## Selection of a crystal with a given band gap from crystals of three elements

Among 10 crystals of three elements, a crystal with a band gap of 3.290 eV (tolerance 0.100 eV) is sought. Candidates are calculated one after the other with WC using FLEUR. The geometries used here had been relaxed with HSE06.

The following table gives the mean atomic mass, already known, for every candidate.

\begin{tabular}{lrr}
\hline
candidate & structure & mean atomic mass (u) \\
\hline
Rb2PtCl6 & Fm-3m & 64 \\
ZrTiO4 & Pmmm & 34 \\
RhSbSe & P2\_13 & 101 \\
MgHfO3 & R-3 & 50 \\
AlBiO3 & R-3c & 57 \\
AlCuO2 & P6\_3/mmc & 31 \\
HgPbTe2 & P-4m2 & 166 \\
GaCuTe2 & I-42d & 97 \\
BaZrN2 & P4/nmm & 64 \\
SiPb6O8 & F-43m & 93 \\
\hline
\end{tabular}

The choice is guided by earlier results for crystals of three elements, in which the band gap is mostly smaller where the mean atomic mass is higher.

Starting with MgHfO3, the result is 4.998 eV. The value exceeds the target. Next, GaCuTe2 is chosen for its higher mean atomic mass (97 u), and 0.245 eV is obtained. As the value lies below the target, AlBiO3 is selected, having a lower mean atomic mass of 57 u. It gives 2.504 eV. On the basis of the results obtained and the rule by which the search was guided, the wanted crystal is expected to have a mean atomic mass between 50 u and 57 u. No untried candidate falls within this range, and the search is therefore closed without a match. The closest result, 2.504 eV, was obtained for AlBiO3.